Search among crystals of space group Pmm2 for a given minimum direct gap

I want to find which of the 12 crystals of space group Pmm2 reaches a minimum direct gap of 2.13 eV, within 0.08 eV. To answer this I calculate one candidate at a time with PBEsol in VASP. Earlier calculations give the mean nearest-neighbour distance for each candidate, as follows.

| candidate | mean nearest-neighbour distance (Å) |
|---|---|
| GaAl3As4 | 2.457 |
| VGaPb2O6 | 1.921 |
| AlGaIn2P4 | 2.417 |
| Zn4TeSeS2 | 2.403 |
| Nb2O5 | 1.917 |
| Sr2ZrSnO6 | 2.187 |
| Cs2Sn2Br3Cl3 | 2.991 |
| Ga4As3P | 2.405 |
| Hf3SiO8 | 1.897 |
| AlIn3P4 | 2.454 |
| Li2HfPbSe4 | 2.689 |
| Mg4Te3Se | 2.685 |

Earlier results for crystals of space group Pmm2 show that those with a larger mean nearest-neighbour distance mostly have a smaller minimum direct gap. This relation guides the choice among the candidates.

The first calculation, for VGaPb2O6, gives a minimum direct gap of 0.98 eV. That is too low, so the next candidate should have a smaller mean nearest-neighbour distance. I chose Hf3SiO8, whose mean nearest-neighbour distance is 1.897 Å. It gives 2.70 eV. Since the result is above the target, I picked a crystal with a larger mean nearest-neighbour distance: Nb2O5, at 1.917 Å. It gives 2.09 eV. That matches the target of 2.13 eV, and the search ends after three runs.